Finding the pressure at which MgAg (CsCl type) reaches a target volume per atom

The question addressed here is the pressure needed for the volume per atom of MgAg (CsCl type) to reach 17.198 Å³ within 0.090 Å³. It is answered by PBEsol calculations run in VASP 6.6.1. Calculations are available only at 0, 2.5, 5 and 10 GPa.

A first calculation at 0 GPa yields 17.693 Å³. It is known that pressure lowers the volume per atom. Given a result that is too high, the search continued with 2.5 GPa, which gave 17.143 Å³. This satisfies the tolerance around the target 17.198 Å³, and the search concludes after two runs.